Our aim is to find the biaxial strain in the (0001) plane at which MoP (WC type) has a volume per atom of 14.9 Å³, within 0.1 Å³. To this end we carry out a series of SevenNet-0 calculations in SevenNet. The calculations, however, can be carried out only at -2, -1, 0, +1 and +2 %, so any answer has to come from among these settings.

Our first run is made at -1 % and returns 14.5 Å³. To correct a value that is too low, we use the fact that stretching a crystal usually gives it more volume. It points to +1 % as the next setting, for which we find 14.7 Å³.

Fitting a straight line to the last two points, we expect the target at about +3.0 %, so the next run is at +2 %, the nearest available setting. It yields 14.9 Å³. Since this is within the tolerance of the target, the search ends at this point.